Target for this series: a band gap of 0.396 eV for Ga4TeSe3 (P3m1), within 0.006 eV, by adjusting the strain along [0001] under uniaxial stress. Calculations are done with PBE+D3(BJ) in GPAW. It should be recorded that runs were possible at -0.5, 0, +0.5 and +1 % and at no other settings.

The first run, at 0 %, gave 0.442 eV. The value exceeds the target, and one run alone does not indicate the direction. A second run at +0.5 % gave 0.484 eV. According to a linear estimate based on the last two runs, the target lies at about -0.55 %. The nearest possible setting is -0.5 %, and it gave 0.398 eV. The result agrees with the target of 0.396 eV within the tolerance, so no further runs are needed. The search took three runs.